## Pressure needed for a given lattice parameter a in Si6Ge5C (P3m1)

At what pressure is the lattice parameter a of Si6Ge5C (P3m1) equal to 3.8419 Å, within 0.0050 Å? GFN1-xTB calculations in tblite give the answer. The search is limited to 0, 2, 4 and 6 GPa, as runs at other settings are not possible.

Starting at 0 GPa gives 3.9019 Å.
The value so far is too high. Since pressure usually shortens the lattice parameters, the next setting is 4 GPa. It gives 3.8523 Å.
Still short of the target after a step in the right direction. At 6 GPa the result is 3.8251 Å.
No available setting reaches 3.8419 Å within the tolerance. The results for 4 GPa and 6 GPa, which are neighbours, enclose it. Of these, 4 GPa is closer, giving 3.8523 Å. Drawing a straight line between them, the target is met near 4.8 GPa.

The table gives every run from this text in the order it was made.

```
pressure (GPa)   a (Å)
0               3.9019
4               3.8523
6               3.8251
```